## Si3GeO8 (Immm): volume per atom against biaxial strain in the (010) plane

We search for the biaxial strain in the (010) plane that brings the volume per atom of Si3GeO8 (Immm) to 8.684 Å³. The tolerance is 0.030 Å³. All runs use PET-OMat-S in UPET. We can run at -1.5, 0, +1.5 and +3 %. No other settings are possible.

We start at 0 %. The result is 8.458 Å³.

So far the result is too low. Since stretching a crystal usually gives it more volume, the next run uses +3 %. The result is 8.890 Å³.

A straight line through the last two runs reaches the target at about +1.6 %. The nearest available setting is +1.5 %. It gives 8.672 Å³.

This is close enough to the target of 8.684 Å³. The search is complete.